Calculations with PBEsol in VASP were used to find the strain along [11-20] under uniaxial stress giving GaInN2 (P3m1) a mean nearest-neighbour distance of 1.987 Å, within 0.001 Å. The set of settings was fixed in advance at -3, -2, -1 and 0 %, so runs could be made at these values only.

A first run at 0 % gave 1.993 Å. Because stretching a crystal usually moves its atoms apart and the value so far was too high, the setting −2 % was tried next. It gave 1.986 Å. With this the target was reached within the tolerance. The search took two runs in total.